Selection from crystals that contain hafnium for a given band gap

Search among 8 crystals that contain hafnium for a band gap of 3.72 eV within 0.20 eV, calculating one candidate at a time with LDA in PySCF.

Known mean atomic mass of the candidates:

```
candidate	structure	mean atomic mass (u)
Hf3TiO8	Pmm2	59.3
ZrHfO4	Pc	55.6
Hf2Si	I4/mcm	128.4
HfGeO4	Pc	52.5
HfTa2N3	P-6	97.1
Hf3TiO8	Pmmm	59.3
Hf3TiO8	Cmmm	59.3
Hf3TiO8	Immm	59.3
```

In earlier results for crystals that contain hafnium, the band gap is mostly smaller when the mean atomic mass is higher. This is used to pick candidates. First candidate: Hf3TiO8 (Pmmm), band gap 2.20 eV. The value lies below the target, and a candidate with a lower mean atomic mass is taken: HfGeO4 (52.5 u), which gives 3.78 eV. This is the crystal sought, found after two runs.